Crystals that contain ruthenium: finding a match for a target maximum zone-centre phonon frequency without LO shift

We're looking among 14 crystals that contain ruthenium for one with a maximum zone-centre phonon frequency without LO shift of 197 cm⁻¹, to within 20 cm⁻¹. We work through them one by one, using MACE-MPA-0 in MACE 0.3.16.

From earlier calculations we already know the bulk modulus for every candidate. The table lists them.

| candidate | bulk modulus (GPa) |
|---|---|
| Ba2NbRuO6 (P4/mmm) | 155.0 |
| PtRuO4 (Cmmm) | 191.5 |
| Mn2Ru3 (Immm) | 200.8 |
| NaRu2BiO6 (P4/mmm) | 162.0 |
| Ni2Ir3RuSi3 (P3m1) | 189.5 |
| Ba2RuSnO6 (Fm-3m) | 129.3 |
| NiPtRu2 (Pmmm) | 270.0 |
| Na4IrRuO6 (C2) | 87.9 |
| Ti2Cu3RuW2 (I4mm) | 192.7 |
| LiZn2Ru (Heusler) | 90.6 |
| TiCo2RuSi8 (Pmm2) | 153.3 |
| HfRu2Ge (P4/mmm) | 222.5 |
| TiNbRu2 (Heusler) | 201.9 |
| La2Fe3Ru3Si4 (P2/m) | 131.2 |

Earlier results for crystals that contain ruthenium show that those with a higher bulk modulus mostly have a lower maximum zone-centre phonon frequency without LO shift. We can use that to guide the choice.

We start with Ba2RuSnO6, and its maximum zone-centre phonon frequency without LO shift comes out at 640 cm⁻¹. Too high. Next is NiPtRu2, whose bulk modulus is higher at 270.0 GPa, and it gives 193 cm⁻¹. So the search stops here: this crystal is the one, found after two runs.